# A crystal with a given effective hole mass among crystals of three elements

Among 10 crystals of three elements, one with an effective hole mass of 1.559 mₑ (tolerance 0.090 mₑ) is sought. Each candidate is calculated in turn with PBE in GPAW 26.7.0.

Each candidate's minimum direct gap, taken from earlier calculations, is listed below.

```
candidate  structure  minimum direct gap (eV)
LaScO3          P2/m                      3.1
CsPt2Se3        R-3m                      1.0
Al4AsP3         Amm2                      1.5
ScBiO3           R3m                      3.4
NaBiTe2         P3m1                      1.1
Tl6TeO6          R-3                      1.6
LiInS2         I-42d                      2.2
YTaO4         P2_1/c                      3.9
KLiBr2        P4/mmm                      3.4
SrCaO2          R-3m                      3.7
```

The choice is guided by earlier results for crystals of three elements: a larger minimum direct gap mostly means a larger effective hole mass. First: Al4AsP3, giving 0.305 mₑ. Too low, hence LaScO3, with minimum direct gap 3.1 eV, which is larger. It gives 1.551 mₑ. The result meets 1.559 mₑ within the tolerance, and this crystal is the one looked for.